## CoIr3 (Cmmm): choice of biaxial strain in the (001) plane for a target volume per atom

At what biaxial strain in the (001) plane does the volume per atom of CoIr3 (Cmmm) reach 14.059 Å³, within 0.020 Å³? Calculations with PET-OMat-S in UPET 0.3.1 answer this. The choice of setting is limited to 0, +0.75, +1.5 and +2.25 %.

The search starts at 0 %. The result there is 13.745 Å³. So far the result is too low. Since stretching a crystal usually gives it more volume, the search moves to +0.75 %. The value there is 13.905 Å³. A linear estimate from the last two runs puts the target near +1.47 %. The run is made at +1.5 %, the closest available setting. The result is 14.065 Å³. That is within the allowed distance from 14.059 Å³. The search is complete.